## Finding the biaxial strain in the (0001) plane at which ZnS (P6_3mc) reached the volume per atom we wanted

We used VASP 6.6.1 with PBEsol to work out which biaxial strain in the (0001) plane gave ZnS (P6_3mc) a volume per atom of 19.04 Å³, allowing 0.03 Å³ either way. Only the settings -2.25, -1.5, -0.75 and 0 % are admissible for the calculations.

To begin with we ran at 0 %, and the result was 19.24 Å³.

At this point the value was too high. We knew that stretching a crystal usually gives it more volume, so we moved to -1.5 %, which gave 18.85 Å³.

From the last two runs, a linear estimate gave about -0.77 %. We could not run exactly there, so we took -0.75 % and got 19.05 Å³.

This result was close enough to the target of 19.04 Å³, and the search ended after three runs.